### Picking a crystal by its ionisation energy from films with (110) faces

Which of 10 films with (110) faces has an ionisation energy of 5.06 eV, within 0.08 eV? I calculate the ionisation energy with PBE+D3 in VASP 6.6.1, one candidate at a time. I took crystal structures that had already been relaxed with PBE.

The table below lists the band gap of each candidate, taken from earlier calculations.

```
candidate	crystal structure	film	band gap (eV)
SiCO4(110)	C222_1	9.0 Å	4.70
RbKCl2(110)	P4/mmm	19.7 Å	4.76
InSb(110)	zinc blende	9.4 Å	0.70
SiO2(110)	C222_1	13.1 Å	1.58
CdO(110)	zinc blende	10.9 Å	0.48
MgZnO2(110)	P4/mmm	8.6 Å	1.18
SiC(110)	zinc blende	6.2 Å, H-capped	2.46
CuBr(110)	zinc blende	12.1 Å	1.16
CuInS2(110)	I-42d	3.9 Å	1.38
InCuSe2(110)	I-42d	8.3 Å	0.61
```

For films with (110) faces, a larger band gap has mostly gone with a higher ionisation energy in earlier results, and this guides my choice.

I begin the search with CuInS2(110) and obtain 5.42 eV.

Too high. The next candidate should have a smaller band gap, so I pick CuBr(110) (1.16 eV), which gives 5.21 eV.

The result is above the target. I therefore choose InCuSe2(110), with a smaller band gap of 0.61 eV, and get 5.02 eV.

That fits 5.06 eV within the tolerance, and the search ends after three runs.